For 11 crystals that contain nickel, the density is computed candidate by candidate with LDA in VASP 6.6.1 until one reaches 8.44 g/cm³ within 0.10 g/cm³. For guidance, the already known mean atomic mass of the candidates is tabulated below.

```
candidate,mean atomic mass (u)
In4Ni3 (I4/mmm),91
NiCu2Sn (P-6m2),76
Ni3PtSi3Ge (Pm),66
Ni2Pt3Ru5 (P2/m),121
Ni4SiGe3 (Pmn2_1),60
Ta4Al11Ni (C222),67
NiSi (P2_13),43
ZrAlNi2 (P6_3/mmc),59
Al4Ni (C2/m),33
TiNi6Si4 (P-6m2),47
Ni3PtSi4 (R3),60
```

For crystals that contain nickel, a higher density is mostly found together with a higher mean atomic mass, according to earlier results. Candidates are chosen accordingly. For Ta4Al11Ni, the first candidate, the calculated density is 7.45 g/cm³. The last value lies below the target. Moving to a higher mean atomic mass, NiCu2Sn (76 u) is calculated, and 8.45 g/cm³ is obtained. The crystal therefore matches the target of 8.44 g/cm³ within tolerance, after two runs.